This search looks for the strain along [001] under uniaxial stress that gives LuF3 (ReO3 type) a band gap of 6.375 eV, within 0.006 eV. All runs use AM05 in ABINIT. Before these calculations, the geometries were relaxed with PBEsol. The choice is limited to -1.2, 0, +1.2 and +2.4 %. Runs at other settings are not possible.

Run 1, at 0 %: 6.435 eV.

Above target. With one point the trend is unknown, so +2.4 % is tried next. Result: 6.488 eV.

That step went the wrong way. Turning back to -1.2 % gives 6.372 eV.

The target was 6.375 eV. This result is within the tolerance. No further runs are needed.